This search fixes the share of Ge replaced by C for which Ge (diamond) reaches a volume per atom of 5.314 Å³, give or take 0.900 Å³. Calculations: PBE, CP2K. We can run the calculations only at 0, 25, 50, 75 and 100 %.

Starting point 50 %. Result: 12.384 Å³. The result lies above the target. To find out which way to go, we run at 75 % and get 8.781 Å³. From the last two runs a straight line gives roughly 99 %. We take 100 % as the nearest setting. Result: 5.721 Å³. The result falls within the tolerance, and the search ends.